Here, 10 point defects in crystals that contain phosphorus are candidates, and the task is to find one whose change in volume per atom is 0.511 %, within 0.100 %. Change in volume per atom is calculated for each in turn with PBE in VASP 6.6.1.

Each candidate's distance to the site's neighbours, known from earlier calculations, is given in the following table.

| candidate | crystal structure | defect | mean distance to neighbours (Å) |
|---|---|---|---|
| RuP2 | Pnnm | 12.5% Co | 2.309 |
| Li2ZnCdP2 | P-4m2 | 6.25% Pb | 2.753 |
| AlGa2AsP2 | P3m1 | Si-doped, cell of 24 atoms | 2.420 |
| GaInSbP | P3m1 | 11.1% Si, −2.4% biaxial strain in the (0001) plane | 2.506 |
| AlIn2As2P | Cm | 25% Fe | 2.405 |
| Ga6Sb2As3P | Pmm2 | 8.33% Sn | 2.719 |
| InB3Sb2P2 | Pm | 12.5% Se | 2.016 |
| TaNbP2 | Imm2 | 8.33% Si | 2.562 |
| Al2GaInP4 | Pm | Sn-doped, cell of 32 atoms | 2.558 |
| Al2GaIn2P5 | Cm | Mg-doped, cell of 30 atoms | 2.518 |

For point defects in crystals that contain phosphorus, earlier results indicate that the change in volume per atom is mostly larger where the distance to the site's neighbours is larger, which informs the choice of candidate.

First, Li2ZnCdP2 with 6.25% Pb is calculated, giving 4.512 %. AlIn2As2P with 25% Fe follows, as its distance to the site's neighbours of 2.405 Å is smaller and the last result was too high. The result is −0.530 %. A straight line through the last two results puts the target at a distance to the site's neighbours of about 2.477 Å. Of those left, GaInSbP with 11.1% Si comes nearest (2.506 Å), and it gives 0.472 %. This is within the tolerance of the target, so this crystal is the one sought.